The share of Si replaced by Sn needed for a set distance to the site's neighbours of NiSi (P2_13)

Runs with r2SCAN in VASP are to find the share of Si replaced by Sn at which the distance to the site's neighbours of NiSi (P2_13) is 2.5756 Å, within 0.0040 Å. Runs are possible only at 0, 6.25, 12.5 and 25 %.

Run 1, at 12.5 %, gives 2.5660 Å. The result is too low. To find the direction, a run at 0 % follows: 2.3916 Å. Away from the target. Switching to the other side, 25 % gives 2.5749 Å. The target of 2.5756 Å is met within tolerance, so the search stops here.